**Screening films with (10-10) faces for a target maximum atomic spin moment**

This section reports on a search among 14 films with (10-10) faces for one with a maximum atomic spin moment of 0.92 μB, with a tolerance of 0.08 μB. Each candidate is calculated in turn with PBEsol in GPAW. The candidates and their densities of states near the Fermi level, as known from earlier calculations, are summarised below.

```
candidate         crystal structure                    film  DOS within 0.2 eV of the Fermi level (states/eV per atom)
NiPd(10-10)                    R-3m                   4.6 Å                                                        1.7
CoPdSn2(10-10)                P-3m1                   3.4 Å                                                        1.2
Mn3Sb2P(10-10)                    –  10 Å, P at the surface                                                        0.7
VCrSe2(10-10)                 P-3m1                   6.3 Å                                                        0.9
Mn2P(10-10)                   P-62m                  20.8 Å                                                        0.9
VPtSi(10-10)               P6_3/mmc                  14.6 Å                                                        0.9
Co2Rh(10-10)                  P-3m1                   6.7 Å                                                        1.3
FeNi(10-10)                    R-3m                   5.7 Å                                                        1.1
FePd(10-10)               NiAs type                   9.3 Å                                                        0.8
CrPtBiSb(10-10)                   –  7 Å, Bi at the surface                                                        0.5
Cr3Te2S(10-10)                    –  10 Å, S at the surface                                                        0.7
Fe2Si(10-10)                  P-3m1                  10.1 Å                                                        0.8
Fe5Ge3Pb2(10-10)                  –  7 Å, Pb at the surface                                                        0.9
FeGe(10-10)                  P6/mmm                   5.7 Å                                                        0.7
```

Among films with (10-10) faces, earlier results indicate that a higher density of states near the Fermi level mostly goes with a smaller maximum atomic spin moment. The selection of candidates is guided accordingly. The first candidate is VCrSe2(10-10), whose maximum atomic spin moment comes out as 2.99 μB. Because the result is too high, a candidate with a higher density of states near the Fermi level followed, namely NiPd(10-10) with 1.7 states/eV per atom. The calculated value is 0.93 μB. This identifies the crystal sought, and no further candidates need to be examined.